## Target gap between filled and empty levels among point defects in crystals that contain nitrogen

The search covers 9 point defects in crystals that contain nitrogen and looks for a gap between filled and empty levels of 2.4 eV within 0.1 eV. Each candidate is calculated in turn with HISS in the unnamed code.

Each candidate's change in volume per atom, as obtained in earlier calculations, is given here.

| candidate | crystal structure | defect | change in volume (%) |
|---|---|---|---|
| Mg3BN3 | P4/mmm | C-doped, cell of 56 atoms | 0.92 |
| Mg2InSbN4 | Pmn2_1 | Na-doped, cell of 64 atoms | 0.97 |
| CuCSN | R3m | 6.25% Cd | 3.47 |
| AlGaPN | Pmn2_1 | 12.5% Mn | -0.28 |
| Mg2InPN4 | Pmn2_1 | Hg-doped, cell of 64 atoms | 0.60 |
| Si2N2O | Cmc2_1 | Co-doped, cell of 40 atoms | 1.81 |
| Si3N4 | P6_3/m | Rh-doped, cell of 42 atoms | 1.23 |
| AlN | wurtzite | Sb-doped, cell of 72 atoms | 1.64 |
| GaN | wurtzite | Sb-doped, cell of 36 atoms | 2.94 |

Earlier results for point defects in crystals that contain nitrogen indicate that those with a larger change in volume per atom mostly have a larger gap between filled and empty levels, and the search uses this. The search starts with AlGaPN with 12.5% Mn, whose gap between filled and empty levels comes out as 0.5 eV. Next, with a larger change in volume per atom: Sb-doped AlN (1.64 %), giving 3.7 eV. Linear estimate: change in volume per atom of about 0.86 %. Nearest remaining candidate: C-doped Mg3BN3 (0.92 %), giving 0.0 eV. A straight line through the last two results puts the target at a change in volume per atom of about 1.39 %. Of the remaining candidates, Rh-doped Si3N4 comes nearest (1.23 %) and gives 2.4 eV. With this crystal the target 2.4 eV is met, and the search ends after four runs.